The aim was to find which of 11 crystals of three elements has a longitudinal speed of sound of 3.2 km/s, within 0.2 km/s. Candidates were calculated one after another using PBEsol in SIESTA. The mean atomic mass of each candidate is already known and is listed below.

| candidate | structure | mean atomic mass (u) |
|---|---|---|
| LiCuAg | Imma | 59 |
| MgSnAs2 | I-42d | 73 |
| Sn2TeS | P4/mmm | 99 |
| Cd8TeSe7 | P3m1 | 99 |
| AlInBi2 | P-4m2 | 140 |
| MgZnO2 | P4/mmm | 30 |
| InAgO | C2/c | 80 |
| Rb4I3F | Pm-3m | 93 |
| Ca3SiO | Pm-3m | 33 |
| Zn4TeS3 | P3m1 | 61 |
| ZnIn2O4 | spinel | 51 |

For crystals of three elements, earlier results indicate that the longitudinal speed of sound is mostly lower where the mean atomic mass is higher. The choice of candidates follows this trend. For the first candidate, Rb4I3F, the longitudinal speed of sound came out as 2.5 km/s. To raise the result, the next candidate needed a lower mean atomic mass. InAgO, with 80 u, gave 3.2 km/s. It is therefore the crystal that was looked for. The search required two runs.